The aim of this part was to find the pressure at which the lattice parameter b of Co3RuSi8 (Cmmm) reached 10.91 Å, within 0.01 Å. To answer this, calculations were run with r2SCAN in VASP 6.6.1. Because runs were possible at 0, 4, 8 and 12 GPa only, the search was restricted to this set of settings.

The search began at 0 GPa, with a result of 10.98 Å. At this point the value was too high. From physics, pressure usually shortens the lattice parameters. Following this, 4 GPa was run next and gave 10.91 Å. This was within the tolerance of the target, so the search ended.